### Target band gap among crystals that contain selenium

The band gap was to come to 1.86 eV, within 0.07 eV, for one of 13 crystals that contain selenium. The candidates were calculated singly with AM05 in VASP.

Each candidate's mean atomic mass, known beforehand, is given in the table below.

```
candidate,structure,mean atomic mass (u)
CsBSe3,P2_1/c,76.13
Hg4Se3S,Pm-3m,133.92
K2VAgSe4,Fddd,69.11
Sn2SeS,R-3m,87.11
AlInSe2,P4/mmm,74.94
Zn5Se2S3,I-4m2,58.10
VCoSe4,Cmmm,70.96
ZrHf3Se8,P-42m,104.87
Sn2Bi2Se5,Cm,116.69
BaSe3,P-42_1m,93.56
Mg4TeSe2S,Pm,51.85
Sn2SeS,P4/mmm,87.11
PbSe,rock salt,143.09
```

Among crystals that contain selenium, earlier results had shown that the band gap was mostly smaller where the mean atomic mass was higher. The candidates were picked with this in mind. The calculation for CsBSe3, taken first, gave 1.69 eV. Too low, so the search moved to a lower mean atomic mass, choosing K2VAgSe4 at 69.11 u. It gave 0.98 eV. Against the rule of thumb, K2VAgSe4 took the result further from the target. The mean atomic mass was clearly not the only factor, and the search continued. Being too low, the result pointed to a lower mean atomic mass. Mg4TeSe2S (51.85 u) was calculated next and gave 1.90 eV. That result was within the tolerance, and the search among the crystals ended with this one.